### Finding the biaxial strain in the (0001) plane that gives Cd2TeSe (R3m) a chosen minimum direct gap

Using PBE0@PBE in GPAW 26.7.0, we look for the biaxial strain in the (0001) plane that brings the minimum direct gap of Cd2TeSe (R3m) to 1.585 eV, with a tolerance of 0.008 eV. For the geometry, we relied on structures that had already been relaxed with PBEsol. The available settings are limited to 0, +1, +2 and +3 %.

The first run, at +3 %, gives 1.450 eV.

The first run already used a setting at one end of the range, and its result came out too low. That leaves only the settings on one side, so the next run uses +1 %, which gives 1.603 eV.

Since the runs at +1 % and +3 % bracket the target, the next run is at +2 %, in between. The result is 1.580 eV.

The result falls within the tolerance, so the search is finished after three runs.

By interpolation between the runs, the setting for exactly 1.585 eV is close to +1.78 %.